For C4S3N5 (P-1) I wanted the biaxial strain in the (100) plane at which the volume per atom reaches 13.667 Å³, within 0.020 Å³. I searched for it with r2SCAN+D3(BJ) calculations in the unnamed plane-wave code. The available settings are -1, 0, +1 and +2 %. No runs are possible between or beyond these values.

The search began at 0 %, with a result of 13.517 Å³. At this point the result was too low. It is known that stretching a crystal usually gives it more volume, and that told me which side to search on. The next setting was +1 %, with a result of 13.668 Å³. Since this lies within the tolerance, no further runs were needed. The search took two runs in total. By interpolating between the runs, I place the exact target of 13.667 Å³ at about +0.99 %.